Which of these 14 bismuth-doped crystals has a change in volume per atom of 3.9 %, within 0.2 %? To answer that, the candidates were calculated one at a time with r2SCAN in the unnamed code. We already have the distance to the site's neighbours of each candidate from previous calculations. They are:

\begin{tabular}{lrrr}
\hline
candidate & crystal structure & defect & mean distance to neighbours (Å) \\
\hline
MnF2 & P4\_2/mnm & Bi-doped, cell of 24 atoms & 2.4118 \\
Zn5Se2S3 & I-4m2 & Bi-doped, cell of 50 atoms & 2.7604 \\
MoN & WC type & Bi-doped, cell of 36 atoms & 2.4183 \\
Mg2Cd3Te3Se2 & Cm & Bi-doped, cell of 30 atoms & 2.8490 \\
Mg7ZnS8 & Cmmm & Bi-doped, cell of 48 atoms & 2.7244 \\
SiC & R3m & Bi-doped, cell of 40 atoms & 2.1596 \\
Si4GeSn3 & P-43m & Bi-doped, cell of 32 atoms & 2.7466 \\
Zn3SeS2 & P3m1 & Bi-doped, cell of 48 atoms & 2.5990 \\
Re3MoTe4S4 & R3m & Bi-doped, cell of 48 atoms & 2.7772 \\
Sn3Pb3Se5S & P3m1 & Bi-doped, cell of 48 atoms & 2.9410 \\
HfTi3N4 & Cmmm & Bi-doped, cell of 32 atoms & 2.3400 \\
TiNb2N3 & Cmcm & Bi-doped, cell of 24 atoms & 2.4034 \\
SiS2 & I-42d & Bi-doped, cell of 48 atoms & 2.5861 \\
Rb2SnCl6 & Fm-3m & Bi-doped, cell of 36 atoms & 2.5989 \\
\hline
\end{tabular}

The choice is guided by earlier results for bismuth-doped crystals: in those, a larger distance to the site's neighbours mostly came with a smaller change in volume per atom. The first candidate is Bi-doped Mg2Cd3Te3Se2, and its change in volume per atom comes out at 0.3 %. Since the value falls short, the next candidate is Bi-doped TiNb2N3, whose distance to the site's neighbours of 2.4034 Å is smaller. The result is 5.0 %. The last two results, joined by a straight line, reach the target at a distance to the site's neighbours near 2.5077 Å. Bi-doped SiS2 is the nearest remaining candidate, at 2.5861 Å, and comes out at 3.0 %. A straight line through the last two results puts the target at a distance to the site's neighbours of about 2.5039 Å. Of the crystals left, Bi-doped MoN comes nearest (2.4183 Å), and it gives 3.9 %. This crystal is the answer, since its result is within the tolerance of the target.